## Screening crystals of the NiAs type for a chosen Young's modulus

The question is which of 9 crystals of the NiAs type has a Young's modulus of 106.52 GPa, within 3.00 GPa. The Young's modulus is calculated for one candidate at a time with PBE+D3(BJ) in CP2K. The candidates and their mean nearest-neighbour distances, as obtained in earlier calculations, are as follows:

| candidate | mean nearest-neighbour distance (Å) |
|---|---|
| AlN | 2.0319 |
| InN | 2.3708 |
| BiSb | 3.1883 |
| AuSn | 2.8394 |
| CdS | 2.7418 |
| CdSe | 2.8476 |
| AlAs | 2.6171 |
| InSn | 3.0878 |
| InP | 2.7573 |

In earlier results for crystals of the NiAs type, those with a larger mean nearest-neighbour distance have mostly had a lower Young's modulus, and this guides the choice here.

For the first candidate, InSn, the calculated Young's modulus is 22.55 GPa. The result is too low, so a crystal whose mean nearest-neighbour distance is smaller comes next. That is CdSe (2.8476 Å), which gives 41.37 GPa. As the result lies below the target, the search continues with CdS, where the mean nearest-neighbour distance is smaller at 2.7418 Å, and obtains 42.65 GPa. Being too low, this calls for a candidate with a mean nearest-neighbour distance that is smaller. AlAs, at 2.6171 Å, gives 105.09 GPa. Since this meets the target value 106.52 GPa, the search is finished.